At which thickness of a film with (100) faces does the ionisation energy of AgInTe2 (P-42_1m) reach 5.00 eV, within 0.01 eV? You answer this with PBE calculations in Quantum ESPRESSO. For this task, you pick your runs from 3.7, 7.3, 11 and 14.7 Å and from nothing else.

The search begins at 11 Å, which gives 5.08 eV.

This lies too high. To learn which way the value moves, a second run at 3.7 Å follows, giving 5.00 eV. With this result the search is complete.